The task is to find the biaxial strain in the (001) plane at which BaNi3O4 (Cmmm) has a density of 5.662 g/cm³, within 0.010 g/cm³. Each trial is a PBEsol calculation in GPAW. Only the settings -4.5, -3, -1.5 and 0 % can be computed. Intermediate values are not available.

We begin at 0 % and obtain 5.437 g/cm³. As the current value is too low and stretching a crystal usually lowers its density, the search moves to −3 %. This gives 5.586 g/cm³. The straight line through the last pair of points crosses the target at about −4.5 %, so the next run is at −4.5 %, the nearest setting. It yields 5.666 g/cm³. This is within the tolerance, so the search stops here.